## Adjusting strain along [0001] under uniaxial stress to reach a chosen mean nearest-neighbour distance in TaMo3As4 (P-6m2)

Aim of this series: the strain along [0001] under uniaxial stress giving TaMo3As4 (P-6m2) a mean nearest-neighbour distance of 2.5807 Å within 0.0008 Å, found from runs with PBE in VASP. Runs were possible only at -1, 0, +1 and +2 %.

Started at 0 %. Result: 2.5756 Å. So far the result was too low. It is known that stretching a crystal usually moves its atoms apart. On that basis +2 % was chosen next. It gave 2.5869 Å. The last two results, joined by a straight line, put the target near +0.9 %. The next run was at +1 %, the closest available, and gave 2.5811 Å. The search ended here, since the result was inside the tolerance. Total: three runs.